### Point defects in crystals that contain selenium screened by change in volume per atom

The aim is to find, among 12 point defects in crystals that contain selenium, one with a change in volume per atom of 1.5 %, within 0.1 %. Candidates are calculated one after another with PBE+D3(BJ) in CP2K 2026.2.

Earlier calculations give the distance to the site's neighbours for each candidate, as listed below.

```
candidate	crystal structure	defect	mean distance to neighbours (Å)
Sb4Te5Se	R-3m	Pb-doped, cell of 30 atoms	3.107
Zn4Se3S	Cm	16.7% As	2.418
RbSr3AsSe2	P4/mmm	Te-doped, cell of 28 atoms	3.336
SnSeS	P6_3mc	As-doped, +1.6% biaxial strain in the (0001) plane, cell of 24 atoms	2.712
InSb3Te3Se3	R3m	16.7% Sn	2.948
GaInTeSe	R3m	11.1% Si	2.644
Cd4Te3Se	R3m	P-doped, cell of 32 atoms	2.529
Sb2Te2Se	R-3m	25% I	3.217
Bi4SeS	P-3m1	Te-doped, cell of 36 atoms	3.120
ZnCd2Hg3Se6	Cm	8.33% Cl	2.937
Cd4TeSe2S	P3m1	Hg-doped, cell of 32 atoms	2.664
HgCdSe2	P3m1	25% In	2.686
```

Previous results for point defects in crystals that contain selenium suggest a link: a larger distance to the site's neighbours mostly comes with a larger change in volume per atom. The choice of candidates follows this.

First comes P-doped Cd4Te3Se, with a change in volume per atom of -1.1 %. That is too low, so the next candidate has a larger distance to the site's neighbours: InSb3Te3Se3 with 16.7% Sn, with 2.948 Å. It gives -0.6 %. The value lies below the target, so the next candidate needs a larger distance to the site's neighbours. Te-doped RbSr3AsSe2, with 3.336 Å, gives 1.5 %. This crystal meets the target, which ends the search after three runs.